Picking out a crystal with the right mean nearest-neighbour distance from crystals that contain carbon

Here we search among 10 crystals that contain carbon for a mean nearest-neighbour distance of 2.18 Å. A result within 0.01 Å counts as a match. We calculate the candidates one after another with PET-OMAD-S in UPET. We already know the mean atomic mass of every candidate. It is shown in the table below.

```
candidate	structure	mean atomic mass (u)
MoC	zinc blende	54.0
Ta3WC4	C2/m	96.8
TaNb3CN3	P4mm	64.2
AlC	P6_3/mmc	19.5
HfWC2	Fd-3m	96.6
Si4Ge5Sn2C	Cm	60.4
MoSi4C5	P3m1	26.8
Cd3Sn3B2C2	P-6m2	73.9
Na2PtC2	P-3m1	53.0
Si5C3	R3m	22.1
```

Among crystals that contain carbon, a higher mean atomic mass mostly goes together with a larger mean nearest-neighbour distance, as earlier results show. This gives us a useful hint for choosing the next candidate.

Our first choice is MoSi4C5, and the calculation gives 1.90 Å.

Too low. So the next pick has a higher mean atomic mass. TaNb3CN3, with 64.2 u, gives 2.19 Å.

Because this result is within the tolerance, this crystal is the one we were looking for.